Sought here is the strain along [100] under uniaxial stress at which Mn2Cu3 (I4/mmm) attains a transverse strain of 0.39 %, within 0.05 %, as calculated with PBEsol in VASP 6.6.1. At present, runs can be set up at -1, -0.5, +0.5 and +1 % only.

Starting at −1 %, the calculation yields 0.49 %. Because a crystal that is stretched in one direction usually shrinks across it, a value that is too high calls for a move toward −0.5 %. The run there gives 0.25 %. No setting reaches the target. The results for the neighbouring settings −1 % and −0.5 % lie on either side of 0.39 %, but neither is within the tolerance. Closest is −1 %, at 0.49 %. A straight line between the two results crosses 0.39 % at about −0.79 %.